# Finding a crystal with the wanted electron affinity among films that contain carbon

Among 9 films that contain carbon, we look for one with an electron affinity of 3.20 eV, to within 0.06 eV. Each candidate is calculated in turn, with PBEsol in VASP 6.6.1.

For reference, these are the band gaps of the candidates from earlier calculations.

| candidate | crystal structure | film | band gap (eV) |
|---|---|---|---|
| BC2N(110) | P222_1 | 5.1 Å | 1.35 |
| In2TeC(11-20) | R3m | 3.9 Å | 1.11 |
| Si2GeSnC2(11-20) | P3m1 | 3.5 Å | 0.58 |
| CaCd2C3N6(010) | C2/m | 16.0 Å | 2.55 |
| GePb2C(11-20) | R3m | 4.0 Å | 0.47 |
| Si2GeC(100) | Pmn2_1 | 8.4 Å | 0.32 |
| SiC(110) | zinc blende | 9.2 Å, H-capped | 1.90 |
| TiSi3C4(11-20) | P3m1 | 7.8 Å | 0.73 |
| Sr2CN2Cl2(010) | C2/m | 8.5 Å | 3.29 |

The choice is guided by earlier results for films that contain carbon, in which those with a larger band gap mostly have a smaller electron affinity.

Our first calculation, for BC2N(110), gives 4.33 eV. Too high, so we move to a larger band gap and try CaCd2C3N6(010) (2.55 eV), which gives 2.74 eV. A linear estimate from the last two results points to a band gap of roughly 2.20 eV. The closest remaining candidate is SiC(110), at 1.90 eV, which gives 3.19 eV. Close enough to 3.20 eV. This crystal is the one we were after.